**Pressure and the effective electron mass of Cu2Se (Pn-3m)**

We look for the pressure that brings the effective electron mass of Cu2Se (Pn-3m) to 0.230 mₑ (tolerance 0.004 mₑ), calculating with PBEsol in the unnamed plane-wave code. Settings available for runs: 0, 1.5, 3 and 4.5 GPa. Intermediate values are not covered.

At 0 GPa, the calculation gives 0.346 mₑ. 3 GPa is tried next and gives 0.232 mₑ. It was the only direction left, because the first run used an extreme setting and its value was too high. This is within the tolerance, so the search ends.